At what biaxial strain in the (001) plane is the volume per atom of P3N5 (Imm2) equal to 8.93 Å³, within 0.04 Å³? PET-OMat-S+D3(BJ) calculations in UPET give the answer. The available settings are -3.6, -2.4, -1.2 and 0 %, and no others can be run.

At 0 % the result is 9.22 Å³.
The value so far is too high. Since stretching a crystal usually gives it more volume, the next setting is -1.2 %. It gives 9.04 Å³.
A linear estimate from the last two runs puts the target near -1.9 %. The closest setting, -2.4 %, gives 8.86 Å³.
Neither neighbour is within the tolerance: -2.4 % and -1.2 % bracket 8.93 Å³ but both miss. Closest: -2.4 %, at 8.86 Å³. A straight line between the two gives roughly -1.9 %.

The table gives every run from this text in the order it was made.

```
strain (%)  volume per atom (Å³)
0                           9.22
-1.2                        9.04
-2.4                        8.86
```